The question is which of 12 crystals that contain copper has a shear modulus of 11 GPa, within 2 GPa. I calculate the shear modulus with LDA in VASP, one candidate at a time.

The table below lists the volume per atom of each candidate from earlier calculations.

<table>
<tr><th>candidate</th><th>structure</th><th>volume per atom (Å³)</th></tr>
<tr><td>AlCuIr2</td><td>P4/mmm</td><td>12.8</td></tr>
<tr><td>CuSbBr4</td><td>P2/m</td><td>26.2</td></tr>
<tr><td>CuO</td><td>zinc blende</td><td>10.7</td></tr>
<tr><td>CuScO2</td><td>P6_3/mmc</td><td>12.2</td></tr>
<tr><td>Al3Cu</td><td>Cu3Au type</td><td>14.4</td></tr>
<tr><td>Be2CuAs2</td><td>P-3m1</td><td>13.7</td></tr>
<tr><td>ScInCu2O4</td><td>P-3m1</td><td>12.7</td></tr>
<tr><td>Cu2Se</td><td>antifluorite</td><td>15.1</td></tr>
<tr><td>Cu5AgCl6</td><td>P3m1</td><td>18.5</td></tr>
<tr><td>LiAlCu2</td><td>Heusler</td><td>11.9</td></tr>
<tr><td>Al5Ni2Cu2Pt</td><td>P3m1</td><td>13.7</td></tr>
<tr><td>ScInCu2O4</td><td>C2/m</td><td>12.8</td></tr>
</table>

I let earlier results for crystals that contain copper guide the choice. In those, the shear modulus is mostly lower where the volume per atom is larger. I start with Al5Ni2Cu2Pt, which gives 68 GPa. That is too high, so I take a crystal with a larger volume per atom next: Cu5AgCl6, whose volume per atom is 18.5 Å³. It gives 10 GPa. This meets the target 11 GPa within the tolerance, and the search ends with this crystal.